## Which pressure gives MgZnCd2O4 (Cm) the wanted volume per atom

Finding the pressure at which the volume per atom of MgZnCd2O4 (Cm) is 12.793 Å³, within 0.200 Å³, took several PBEsol calculations in VASP, which I describe below. Bear in mind that the calculations can be set up at 0, 5, 10, 15 and 20 GPa and at no other settings.

The first setting was 0 GPa, with a result of 13.976 Å³. The value so far was too high, and since pressure lowers the volume per atom, the next setting had to lie on the side that corrects this. I chose 5 GPa, which gave 13.405 Å³. On a straight line through the previous two points the target falls at about 10.4 GPa. Taking the nearest setting, 10 GPa, gave 12.931 Å³. Since this lies within the tolerance, the search was complete after three runs.

The runs I mentioned are gathered in the following table, in the same order as I ran them.

| pressure (GPa) | volume per atom (Å³) |
|---|---|
| 0 | 13.976 |
| 5 | 13.405 |
| 10 | 12.931 |